We look for a crystal with a maximum zone-centre phonon frequency without LO shift of 275 cm⁻¹, give or take 20 cm⁻¹, among 10 crystals with the rock-salt structure. Each candidate is calculated in turn with LDA in GPAW. From earlier calculations, the volume per atom of each candidate is already known. The values are listed below.

```
candidate  volume per atom (Å³)
VC                          8.6
ZnSe                       17.6
NbN                        10.2
YN                         13.9
GeSn                       22.5
ZrN                        11.5
SnAs                       22.7
NbGe                       17.1
SrSe                       28.8
InN                        12.1
```

In crystals with the rock-salt structure, as earlier results show, the maximum zone-centre phonon frequency without LO shift mostly decreases as the volume per atom becomes larger. This served as our guide in the search.

The first candidate is YN, and its maximum zone-centre phonon frequency without LO shift comes out as 190 cm⁻¹.

Too low, so we move to a smaller volume per atom. The candidate NbN has 10.2 Å³ and gives 413 cm⁻¹.

The next candidate is chosen with a straight line through the last two results, which meets the target at a volume per atom of about 12.5 Å³. This is closest to InN (12.1 Å³), which gives 285 cm⁻¹.

Since this crystal meets the target, we stop here.